Which of 8 crystals of three elements has a maximum zone-centre phonon frequency without LO shift of 511.9 cm⁻¹, within 20.0 cm⁻¹? Candidates are calculated one by one, using MACE-MPA-0 in MACE 0.3.16. The table below lists the volume per atom of every candidate, as obtained in earlier calculations.

| candidate | volume per atom (Å³) |
|---|---|
| SmZnSi (P4/nmm) | 19.989 |
| MgCuO2 (R3m) | 11.979 |
| NaTlCl3 (Fm-3m) | 34.508 |
| HfMo3N4 (P4/mmm) | 10.971 |
| Hf3TiB4 (Cmmm) | 13.690 |
| Mg2GeO4 (I-42d) | 12.601 |
| Au3Pd3Sn2 (P-6m2) | 18.002 |
| Zr2N2O (I4/mmm) | 18.277 |

Past results for crystals of three elements suggest that a larger volume per atom mostly means a lower maximum zone-centre phonon frequency without LO shift, and this is used to guide the search.

First candidate: SmZnSi, giving a maximum zone-centre phonon frequency without LO shift of 274.3 cm⁻¹. This is below the target, so a crystal with a smaller volume per atom was chosen next: MgCuO2, whose volume per atom is 11.979 Å³. It gives 530.5 cm⁻¹. This crystal fits the target, and the search stops here.